Finding the biaxial strain in the (0001) plane that gives HfTiCrN3 (P3m1) a chosen maximum atomic spin moment

The task is to find the biaxial strain in the (0001) plane at which HfTiCrN3 (P3m1) has a maximum atomic spin moment of 2.149 μB, to within 0.010 μB. The calculations use PBE in GPAW. Only the following settings are available for runs: -2, -1, 0, +1 and +2 %.

A first calculation at 0 % yields 2.080 μB.

The first value lies below the target. To learn which way to move, we add a run at -2 %, giving 2.152 μB.

This result is close enough to the target of 2.149 μB, and we stop here after two runs.